Here the question is which of 12 crystals that contain scandium reaches a density of 3.31 g/cm³, within 0.10 g/cm³. The candidates are calculated with HSEsol in the unnamed code, one at a time. The following table lists the candidates together with their mean atomic mass, which is already known.

| candidate | structure | mean atomic mass (u) |
|---|---|---|
| ScBiS2 | C2/c | 79.51 |
| MgScAu2 | Heusler | 115.80 |
| MgScZn2 | Heusler | 50.01 |
| MgScCu2 | Heusler | 49.09 |
| ScSbS2 | C2/c | 57.71 |
| MgScAg2 | Heusler | 71.25 |
| Sr2ScRuO6 | Fm-3m | 41.73 |
| Sc2AlSi2 | Immm | 34.61 |
| Sc2GaC | P6_3/mmc | 42.91 |
| Sc2BiSbS4 | C2 | 68.61 |
| Ba2ScRuO6 | Fm-3m | 51.67 |
| Ca2ScRuO6 | Fm-3m | 32.22 |

Among crystals that contain scandium, earlier results show a general pattern: where the mean atomic mass is higher, the density is mostly higher as well. This helps guide the search.

The search starts with MgScAg2, which gives 6.37 g/cm³. Too high. Sc2AlSi2, with a lower mean atomic mass of 34.61 u, comes next. It yields 3.36 g/cm³. With this result the search ends: this crystal is the one that was looked for.